This entry records a search over thickness of a film with (11-20) faces for AlGa2P3 (P3m1). The target is a mean nearest-neighbour distance of 2.2867 Å, within 0.0030 Å, and each run is a PET-MAD-S 1.6 calculation in UPET. The available runs cover 3.9, 5.8, 7.8 and 9.7 Å and nothing in between.

I start at 5.8 Å and get 2.3307 Å.

That is too high, and one run does not tell me which way to go, so I try 3.9 Å next. It gives 2.2870 Å.

That is close enough, so no further runs were needed.